Crystals that contain nitrogen: identification of a crystal with a specified band gap

Calculations with HSE06 in VASP were performed for one candidate at a time, to identify which of 8 crystals that contain nitrogen has a band gap of 1.223 eV within 0.090 eV. The calculations used crystal structures that had been relaxed with r2SCAN. The mean atomic mass of each candidate, known beforehand, is listed below.

| candidate | mean atomic mass (u) |
|---|---|
| Ga3AlN4 (C2/m) | 36.5 |
| Ga2In5N7 (R3m) | 58.0 |
| Cd2Ge2Br3N3 (R3) | 65.2 |
| TaCrN2 (P3m1) | 65.2 |
| CuAgC4N6 (Amm2) | 25.3 |
| Na3Sc3Ga2N6 (P-6) | 30.5 |
| In4PN3 (P6_3mc) | 66.5 |
| Sr6BiSbN2 (Fm-3m) | 88.4 |

The choice of candidates relied on earlier results for crystals that contain nitrogen, in which the band gap is mostly smaller where the mean atomic mass is higher.

First, Ga3AlN4 was calculated. The result is 2.640 eV.

The value lies above the target. Cd2Ge2Br3N3, whose mean atomic mass is higher at 65.2 u, was calculated next and gives 0.644 eV.

A straight line through the last two results puts the target at a mean atomic mass of about 56.9 u. Of the remaining candidates, Ga2In5N7 (58.0 u) comes nearest and gives 0.887 eV.

The search was stopped after three runs. According to the results so far and the rule used to select candidates, the sought crystal should have a mean atomic mass in the range 36.5 u to 58.0 u. No untried candidate lies in this range, and the closest value obtained was 0.887 eV, for Ga2In5N7.